Finding the shear strain between [001] and [100] that gives VO2 (P4_2/mnm) the wanted mean nearest-neighbour distance

We seek the shear strain between [001] and [100] at which VO2 (P4_2/mnm) attains a mean nearest-neighbour distance of 1.9250 Å to within 0.0010 Å, determining it through BEEF-vdW calculations in VASP 6.6.1. Because runs can be performed only at 0, +1.5, +3 and +4.5 %, the discussion that follows is confined to these settings.

Starting at 0 %, one obtains 1.9311 Å. A value that is too high at the very end of the range leaves only the settings on one side to be tried, and the search accordingly moved to +3 %, where the result was 1.9184 Å. Linear estimation from the two most recent results places the target near +1.4 %. The closest setting on offer is +1.5 %, where the result is 1.9249 Å. This value is within the tolerance of the target, so no further runs were needed, and the search was complete after three runs.